**Finding the thickness of a film with (110) faces at which AlP (zinc blende) reaches a target mean nearest-neighbour distance**

Here the thickness of a film with (110) faces is varied until the mean nearest-neighbour distance of AlP (zinc blende) comes to 2.3651 Å, allowing 0.0006 Å either way. Each run is a PBE calculation in VASP 6.6.1. The set of settings is fixed at 5.8, 9.7, 13.6 and 17.5 Å, and runs outside that set are not possible.

I started at 9.7 Å, which gives 2.3551 Å. The value is below the target. With only one point the direction is unknown, so I tried 17.5 Å next, which gives 2.3650 Å. That is within tolerance of the target, so the search stops here.